Here the goal is a mean nearest-neighbour distance of 1.7757 Å for ZnSiN2 (R3m), within 0.0008 Å, and the setting to vary is biaxial strain in the (0001) plane. All runs use SevenNet-l3i5+D3(BJ) in SevenNet 0.13.0. Keep in mind that calculations could only be done for -1.5, -0.75, 0, +0.75 and +1.5 %.

Starting at 0 %, the result is 1.7800 Å.
So far the result is too high, and stretching a crystal usually moves its atoms apart. That points to -1.5 %, and running it gave 1.7718 Å.
Drawing a straight line through the last two points puts the target near -0.79 %. At -0.75 %, the closest setting available, the result is 1.7758 Å.
That matches 1.7757 Å within tolerance, so the search is done.